**Finding the biaxial strain in its plane that gives WTeSe (single layer) the wanted minimum direct gap**

We look for the biaxial strain in its plane that gives WTeSe (single layer) a minimum direct gap of 1.067 eV, within 0.010 eV. Each run is a PBE calculation in VASP. Pick the setting from this list: 0, +0.75, +1.5 and +2.25 %. Other values cannot be run.

The first run is at 0 %. It gives 1.305 eV. Our first run took an end setting. The value came out too high. So we can only move in one direction. We try +1.5 % and get 1.138 eV. From the last two runs, a straight line points to about +2.14 %. We use +2.25 %, the nearest available setting. The result is 1.065 eV. This lies within the tolerance. The search took three runs.